# Searching crystals that contain tin for a target formation energy

The question is which of 12 crystals that contain tin has a formation energy of -0.315 eV/atom, to within 0.040 eV/atom. We answer it with PBE+D3(BJ) calculations in VASP, one candidate at a time. Each candidate's mean atomic mass, known in advance, appears in the table below.

```
candidate,structure,mean atomic mass (u)
HfSnCl8,P-1,58.08
VSn2Te3SeS2,P3m1,90.47
MoSnS4,P2_1/m,57.15
Hf2SnS6,C2/m,74.23
TiNbSnSe6,Cm,81.48
BaSnTeO2,P4/mmm,83.13
ZnCu2SnO4,P4mm,46.90
InCdAu2Sn,P-6m2,147.98
Sn2Se3S,P2_1/m,84.40
GeSn4Se5S5,P3m1,73.51
InAgSn,half-Heusler,113.80
Sn4Te2Se5S,P3m1,96.41
```

Earlier results for crystals that contain tin show that those with a higher mean atomic mass mostly have a higher formation energy, and this trend guides the choice among the candidates.

A first calculation for BaSnTeO2 gives -1.169 eV/atom.

Being below the target, this points to a crystal with a higher mean atomic mass, and InCdAu2Sn, at 147.98 u, yields -0.159 eV/atom.

Since the result is too high, the next candidate has a lower mean atomic mass. For InAgSn (113.80 u), we obtain 0.133 eV/atom.

With InAgSn, the result moves the wrong way, against the rule of thumb. This means mean atomic mass does not account for everything, and we go on with the search. To bring the value down, we select VSn2Te3SeS2, whose mean atomic mass of 90.47 u is lower, and obtain -0.302 eV/atom.

With this result, the search finds the crystal that matches the target of -0.315 eV/atom.